This problem asks for the strain along [0001] under uniaxial stress that brings the minimum direct gap of MgCd3S4 (R3m) to 1.533 eV, within 0.004 eV. Each run is a PBE calculation in SIESTA 5.4.2. Prior to the calculations, each crystal structure had been relaxed with PBEsol. Calculations can be carried out only at the following settings: 0, +0.8, +1.6 and +2.4 %.

Starting at +1.6 %, the calculation gives 1.564 eV.

This exceeds the target. To learn which way to go, a second run is made at +2.4 %, which gives 1.532 eV.

The result agrees with the target of 1.533 eV within the tolerance, so the search is complete after two runs.